Finding the strain along [100] under uniaxial stress that gives MoO3 (Cmcm) a target uniaxial stress

Goal of this workflow: a uniaxial stress of −7.5 GPa (within 0.9 GPa) for MoO3 (Cmcm), reached by adjusting the strain along [100] under uniaxial stress. Each run is a rev-vdW-DF2 calculation in VASP. The settings available for a run are -2, -1, +1 and +2 %, and nothing in between.

At +2 %, the first calculation comes out at 8.9 GPa. So far the value is too high, and more stretching needs more tensile stress. That points to −1 % as the next setting, and it gives −4.3 GPa.

A linear estimate from the last two runs suggests −1.7 %. The nearest setting on offer is −2 %, and it gives −8.1 GPa. This is within the tolerance of the target, so the search stops here.